Calculations with PET-MAD-S 1.6 in UPET are used to find the biaxial strain in the (001) plane that brings the density of Nb4W3Mo (Pm) to 12.66 g/cm³ within 0.03 g/cm³. Calculations are available only at the following settings: -4.5, -3, -1.5 and 0 %.

At 0 %, the initial run gives 12.49 g/cm³. The value so far is too low. Since stretching a crystal usually lowers its density, the next run uses -1.5 %, which gives 12.68 g/cm³.

This is within the tolerance of the target, and the search ends. If interpolated between the runs, exactly 12.66 g/cm³ would correspond to approximately -1.34 %.